Calculations with PBE in the unnamed code are run on one candidate at a time to find which of 11 crystals that contain germanium has a maximum zone-centre phonon frequency without LO shift of 442.7 cm⁻¹, within 30.0 cm⁻¹.

The following table lists the candidates together with their mean nearest-neighbour distance, which earlier calculations had already provided.

```
candidate          mean nearest-neighbour distance (Å)
GeSnC6 (P-42m)                                   1.773
GeTe (R3m)                                       2.851
Si14GeC (P-42m)                                  2.239
Sc2GeTe3Se (Imm2)                                2.786
ZrGeO4 (P4/mmm)                                  2.148
Ge3P4 (P6_3/m)                                   2.366
CoGe (P2_13)                                     2.379
Si2Ge (I-4m2)                                    2.398
Si2GeSn (P3m1)                                   2.453
Pt2SiGe (Pmc2_1)                                 2.449
Ge5SnN8 (Pm)                                     1.867
```

In earlier results for crystals that contain germanium, a lower maximum zone-centre phonon frequency without LO shift mostly appears together with a larger mean nearest-neighbour distance, and the search used this relation to decide which candidates to calculate. A first calculation, for Sc2GeTe3Se, returns 224.4 cm⁻¹. That result is too low, so the next candidate is a crystal with a smaller mean nearest-neighbour distance: Si2GeSn, whose mean nearest-neighbour distance is 2.453 Å. It gives 439.6 cm⁻¹. That result matches the target of 442.7 cm⁻¹, so this crystal is the one that was sought.